In search of the right strain along [1-100] under uniaxial stress: the volume per atom of V3B3N8 (P-6)

Calculations with r2SCAN, performed in VASP, are used to locate the strain along [1-100] under uniaxial stress at which V3B3N8 (P-6) has a volume per atom of 9.565 Å³, within 0.010 Å³. Within this study, a crystal can be computed at -4.5, -3, -1.5 and 0 % only.

An initial run is made at 0 %, and it gives 9.685 Å³. It is well established that stretching a crystal usually gives it more volume. As the current result was too high, the setting -1.5 % was the sensible next choice, and it returned 9.641 Å³. A straight line through the previous two results meets the target at approximately -4.1 %. Running at the nearest available setting, -4.5 %, gives 9.545 Å³. As the target lies between the outcomes at -4.5 % and -1.5 %, the following calculation is placed at -3 %, and it returns 9.594 Å³. This search finds no suitable setting. The results for the neighbouring settings -4.5 % and -3 % enclose 9.565 Å³, though neither comes within the tolerance. The nearer result belongs to -4.5 %, at 9.545 Å³, and a linear interpolation between the pair meets the target at about -3.9 %.